# Density as a selection criterion within crystals that contain lanthanum

We searched 9 crystals that contain lanthanum for one with a density of 7.1 g/cm³, to within 0.2 g/cm³. Candidates were calculated one after the other with PBEsol in VASP.

For all candidates, the mean atomic mass is already known. The values are given in the following table.

```
candidate           mean atomic mass (u)
LaReBiSb (I4/mmm)                 163.97
La2YScO6 (P-3m1)                   50.77
LaRu2SbO6 (R32)                    55.88
LaZrAl8 (C2/m)                     44.60
LaNi2Ge2 (Fmmm)                    80.31
NaLaNi4Si2 (P-6m2)                 56.61
LaGeNO2 (Pmma)                     51.51
LaPO4 (P6_222)                     38.98
LaScIn2O6 (P-6m2)                  50.95
```

For crystals that contain lanthanum, earlier results indicate that the density is mostly higher where the mean atomic mass is higher. The choice of candidates follows this trend.

A first calculation for La2YScO6 gives 5.3 g/cm³. This is too low, so the next candidate should have a higher mean atomic mass. We chose NaLaNi4Si2, with a mean atomic mass of 56.61 u, which gives 5.5 g/cm³. The result falls short of the target, which points to a crystal with a higher mean atomic mass. For LaNi2Ge2, with 80.31 u, the value is 7.9 g/cm³. We ended the search at this point. Both the values obtained so far and the rule used to pick candidates indicate that the wanted crystal should have a mean atomic mass between 56.61 u and 80.31 u. No candidate left untried lies in this window. The nearest value came from LaNi2Ge2 (7.9 g/cm³).